The question is which of 12 films that contain fluorine has a maximum atomic spin moment of 4.14 μB, within 0.09 μB. The maximum atomic spin moment is calculated with PBEsol in Quantum ESPRESSO 7.5, one candidate at a time. The mean nearest-neighbour distance of each candidate is known from earlier calculations. The values are listed below.

| candidate | crystal structure | film | mean nearest-neighbour distance (Å) |
|---|---|---|---|
| Ba2Mn2Se2OF2(100) | I4/mmm | 4.2 Å | 2.40 |
| MnZnCl2F2(100) | Cmmm | 13.6 Å | 2.14 |
| VF2(001) | rutile | 4.9 Å | 1.99 |
| BaNiF4(010) | Cmc2_1 | 21.6 Å | 2.08 |
| K2MnF4(001) | I4/mmm | 19.7 Å | 2.24 |
| NaCoF4(010) | Cmmm | 10.7 Å | 1.96 |
| MgFeF4(010) | Cmmm | 10.2 Å | 1.97 |
| Li2CrF6(100) | P4_2/mnm | 6.9 Å | 1.79 |
| Li2MnO2F(010) | Cc | 13.1 Å | 1.91 |
| AlFeF5(100) | Immm | 5.4 Å | 1.81 |
| FeF2(001) | rutile | 4.2 Å | 1.92 |
| CrF2(010) | P2_1/c | 9.3 Å | 1.95 |

The choice of candidates relies on earlier results for films that contain fluorine. There, the maximum atomic spin moment mostly rises with the mean nearest-neighbour distance. Those with a larger mean nearest-neighbour distance mostly have a larger maximum atomic spin moment.

First, CrF2(010) is tried. Its maximum atomic spin moment is 3.07 μB. Since the value is too low, MnZnCl2F2(100) follows. Its mean nearest-neighbour distance of 2.14 Å is larger. The calculation gives 3.92 μB. The target should lie near a mean nearest-neighbour distance of 2.19 Å, by a straight line through the last two results. K2MnF4(001) has 2.24 Å, the nearest value left. The calculation gives 4.11 μB. This is the crystal looked for. The search concludes.